Selection of crystals of space group P6_222 with a given minimum direct gap

Which of 8 crystals of space group P6_222 has a minimum direct gap of 8.123 eV, within 0.200 eV? The minimum direct gap is calculated with PBE in VASP 6.6.1, one candidate at a time.

The formation energy of each candidate, known from earlier calculations, is listed below.

```
candidate  formation energy (eV/atom)
CO2                           -0.6105
MoSn2                          0.1888
BeF2                          -3.2600
SiS2                          -0.3932
TiO2                          -3.0345
SnO2                          -1.2570
SiSe2                         -0.1988
SiO2                          -2.8001
```

For crystals of space group P6_222, earlier results indicate that the minimum direct gap is mostly smaller where the formation energy is higher. The choice of candidates follows this.

1. We start with MoSn2, which gives 0.317 eV.
2. This is too low, so a crystal with a lower formation energy is next: BeF2, with a formation energy of -3.2600 eV/atom. It gives 8.149 eV.

This crystal meets the target of 8.123 eV within the tolerance, and the search stops.